**Target lattice parameter a of CaRh2 (cubic Laves) reached through the pressure**

The aim is a lattice parameter a of 7.429 Å for CaRh2 (cubic Laves), within 0.009 Å. The pressure required is searched for with PBE in the unnamed code. Calculations are available for 0, 2.5, 5, 7.5 and 10 GPa only.

A first run at 0 GPa gives 7.563 Å. It is known that pressure usually shortens the lattice parameters. As the current value is too high, 5 GPa is run next and gives 7.471 Å. The target is estimated at about 7.3 GPa by a straight line through the last two points. A run at 7.5 GPa, the nearest available setting, gives 7.430 Å. The target of 7.429 Å is met within the tolerance, and the search is stopped.